Selecting from films that contain mercury by ionisation energy

We look for a crystal with an ionisation energy of 5.70 eV within 0.02 eV among 12 films that contain mercury. Each candidate gets its own PBEsol calculation in the unnamed plane-wave code.

From earlier calculations we already know the mean nearest-neighbour distance of every candidate. The table collects these values.

| candidate | crystal structure | film | mean nearest-neighbour distance (Å) |
|---|---|---|---|
| InHgPSe(11-20) | R3m | 12.6 Å | 2.52 |
| BeCdHgSe3(11-20) | P3m1 | 8.1 Å | 2.40 |
| CdHg2Se2S(100) | Cmc2_1 | 19.2 Å | 2.56 |
| CdHgS2(100) | Pna2_1 | 10.8 Å | 2.47 |
| AlAgHg2S4(100) | I-42m | 5.8 Å | 2.30 |
| Mg2CdHgTe4(11-20) | P3m1 | 4.6 Å | 2.73 |
| MgZnHgTe3(11-20) | P3m1 | 11.2 Å | 2.68 |
| ZnCd2Hg2S5(010) | Cm | 8.1 Å | 2.40 |
| Zn3Hg2TeS4(11-20) | – | 8 Å, Te at the surface | 2.37 |
| Zn2Hg3Te4Se(11-20) | R3m | 6.6 Å | 2.62 |
| ZnCd3HgTe5(010) | Cm | 4.5 Å | 2.67 |
| Hg3SeS2(010) | Cm | 12.6 Å | 2.51 |

Earlier results on films that contain mercury guide the search. In that group, crystals whose mean nearest-neighbour distance is larger mostly have a lower ionisation energy.

The search begins with CdHg2Se2S(100) and obtains 5.49 eV. That is too low, so we take a crystal with a smaller mean nearest-neighbour distance: CdHgS2(100), with 2.47 Å. It gives 5.71 eV. The result satisfies the target 5.70 eV, so the search ends here. It takes two runs.